# The minimum direct gap across crystals of space group I-4 and the crystal closest to a target

Target: a minimum direct gap of 5.3 eV, with a tolerance of 0.1 eV, from a pool of 11 crystals of space group I-4. We calculate candidates one by one with HSE06 in the unnamed plane-wave code. Here is the mean nearest-neighbour distance of each candidate, as found in earlier calculations.

```json
[
  {"candidate": "GaInAg2S4", "mean nearest-neighbour distance (Å)": 2.386},
  {"candidate": "Zn2GaPN4", "mean nearest-neighbour distance (Å)": 1.786},
  {"candidate": "MgCdPb2P4", "mean nearest-neighbour distance (Å)": 2.567},
  {"candidate": "AlCu2BS4", "mean nearest-neighbour distance (Å)": 2.074},
  {"candidate": "CdCuAgSiTe4", "mean nearest-neighbour distance (Å)": 2.616},
  {"candidate": "BeAg2SnS4", "mean nearest-neighbour distance (Å)": 2.269},
  {"candidate": "K2GaInS4", "mean nearest-neighbour distance (Å)": 2.527},
  {"candidate": "CdAgAuSiS4", "mean nearest-neighbour distance (Å)": 2.294},
  {"candidate": "LiAgB2O4", "mean nearest-neighbour distance (Å)": 1.675},
  {"candidate": "InCu2BS4", "mean nearest-neighbour distance (Å)": 2.108},
  {"candidate": "LiAgB2Te4", "mean nearest-neighbour distance (Å)": 2.403}
]
```

Among crystals of space group I-4, a larger mean nearest-neighbour distance has mostly gone with a smaller minimum direct gap in earlier results. That guides which candidate we try.

Starting with LiAgB2Te4, we get 2.1 eV. Since that is too low, we choose LiAgB2O4, with a smaller mean nearest-neighbour distance of 1.675 Å, and obtain 5.3 eV. That matches the target 5.3 eV within the tolerance, so this is the crystal we wanted.